**The share of P replaced by As at which Cd2SiGeP4 (I-4) reaches a desired effective electron mass**

To find where the effective electron mass of Cd2SiGeP4 (I-4) comes to 0.10 mₑ, within 0.01 mₑ, we vary the share of P replaced by As and calculate each setting with r2SCAN in the unnamed code. We can compute the crystal only at 0, 50, 75 and 100 %.

We start at 0 % and obtain 0.26 mₑ. No setting lies past the first one, and that first run gives a value that is too high. The search therefore turns to the remaining side and tries 75 %, which produces 0.07 mₑ.

The results at 0 % and 75 % enclose the target. At 50 %, between the two, the value is 0.10 mₑ. That meets the target of 0.10 mₑ within the tolerance, so no further runs are needed.